We search among 11 crystals that contain nitrogen for one with a density of 7.5 g/cm³ within 0.2 g/cm³, computing one candidate at a time with revPBE+D3(BJ) in CP2K 2026.2. The following table gives the known mean atomic mass of each candidate:

```
candidate	structure	mean atomic mass (u)
ZnGeN2	P3m1	41.5
InN	wurtzite	64.4
AlIn2N3	P-3m1	49.8
Si2N2O	Cmc2_1	20.0
GaN	rock salt	41.9
GaB3PN3	Pmm2	21.9
Si2GeN4	Cc	26.4
BN	wurtzite	12.4
Sr2CN2Cl2	C2/m	40.9
SiGe5N8	Pm	35.9
GaAlN2	R3m	31.2
```

For crystals that contain nitrogen, earlier results link a higher mean atomic mass with a higher density in most cases. The next choice relies on this.

The first candidate is Si2GeN4, and its density comes out as 4.4 g/cm³. To raise the result, we pick AlIn2N3, whose mean atomic mass is higher at 49.8 u. The calculation gives 7.4 g/cm³. The result lies within the tolerance. We take this crystal as the answer and end the search.